Which of 16 crystals that contain silver has a maximum zone-centre phonon frequency without LO shift of 961.5 cm⁻¹ within 20.0 cm⁻¹? Maximum zone-centre phonon frequency without LO shift is calculated one candidate at a time with PBEsol in the unnamed code. Known volumes per atom of the candidates, taken from earlier calculations, are listed below.

```
candidate           volume per atom (Å³)
AgIr2W (P4/mmm)                     15.1
Li2AgHF2 (P-3m1)                    10.0
In2AgBiSe2 (I-4m2)                  30.6
LiAg3 (Cu3Au type)                  16.0
NiAg2Sn (Pm)                        16.3
GaCuAg (P3m1)                       14.7
CuAgN (P6_3/mmc)                    12.5
Ag2RhIr (P3m1)                      15.1
Ag3Sn (Pmmn)                        18.2
AgAuSn (I4/mmm)                     19.7
AlAg2BS4 (I-4)                      18.1
Rb5AgTe3 (P-62m)                    47.3
Sc2GaAg (P4/mmm)                    18.9
InAgAuSn (P3m1)                     22.1
CdAg5Sn2 (Pmm2)                     18.8
CuAgCl2 (R-3m)                      17.7
```

Earlier results for crystals that contain silver show that a larger volume per atom mostly goes with a lower maximum zone-centre phonon frequency without LO shift. This guides the choice of candidates.

First candidate: NiAg2Sn, 201.2 cm⁻¹. Since the target is undershot, the next candidate is Li2AgHF2, whose volume per atom is smaller at 10.0 Å³, and it returns 973.2 cm⁻¹. Match found after two runs: this crystal meets 961.5 cm⁻¹ within tolerance.